## MgS (rock salt): lattice parameter a against pressure

Which pressure brings the lattice parameter a of MgS (rock salt) to 5.1537 Å? We accept results within 0.0100 Å. Each run is done with UPET at the PET-MAD-S 1.6 level. Runs can be done at 0, 3, 6, 9 and 12 GPa and nowhere else. Any answer has to come from one of these settings.

The first run, at 0 GPa, gives 5.2072 Å.

So far the result is too high. From physics, pressure usually shortens the lattice parameters. The next setting is chosen on the side this points to. 6 GPa gives 5.0962 Å.

A straight line through the last two runs reaches the target at about 2.9 GPa. The nearest available setting is 3 GPa, which gives 5.1482 Å.

This value is close enough to the target of 5.1537 Å. The search took three runs.

This table gathers all runs described so far. Each row is one run, in order.

| pressure (GPa) | a (Å) |
|---|---|
| 0 | 5.2072 |
| 6 | 5.0962 |
| 3 | 5.1482 |